We want the strain along [111] under uniaxial stress at which Ni3Ge (Cu3Au type) has a volume per atom of 11.60 Å³. A deviation of up to 0.01 Å³ is acceptable. The calculations use PBE in VASP 6.6.1. Runs are available only at 0, +0.8, +1.6 and +2.4 %.

We begin at 0 %. The result is 11.47 Å³. At this point the value is too low. A known fact helps here: stretching a crystal usually gives it more volume. It points the search toward +0.8 %. The value for +0.8 % is 11.51 Å³.

A linear estimate from the last two runs points to about +2.60 %. The closest setting we can use is +2.4 %. The result there is 11.61 Å³. The result is close enough to 11.60 Å³. The search is complete after three runs.

Below, each run appears once, in the order in which it was made.

<table>
<tr><th>strain (%)</th><th>volume per atom (Å³)</th></tr>
<tr><td>0</td><td>11.47</td></tr>
<tr><td>0.8</td><td>11.51</td></tr>
<tr><td>2.4</td><td>11.61</td></tr>
</table>